# Finding the biaxial strain in the (001) plane at which K3TeF (Pm-3m) reaches a chosen minimum direct gap

The aim here is to find the biaxial strain in the (001) plane at which the minimum direct gap of K3TeF (Pm-3m) reaches 2.38 eV, within 0.02 eV. This is done with calculations using PBEsol in VASP 6.6.1. Only a fixed set of settings is available for the runs, namely -2.4, -1.2, 0, +1.2 and +2.4 %.

Starting at 0 %, the calculated value is 2.45 eV.

So far the value is too high, and one run cannot tell which way to go. The second run, at +2.4 %, gives 2.21 eV.

A linear estimate from the last two runs gives about +0.7 %. The next run is therefore made at +1.2 %, the nearest available setting, and gives 2.33 eV.

The search ends without a match. The results for 0 % and +1.2 % bracket the target of 2.38 eV, but both are outside the tolerance, and there is no setting between them. The nearest result is 2.33 eV, from +1.2 %. Drawing a straight line between the two results gives an estimate of about +0.7 % for the target.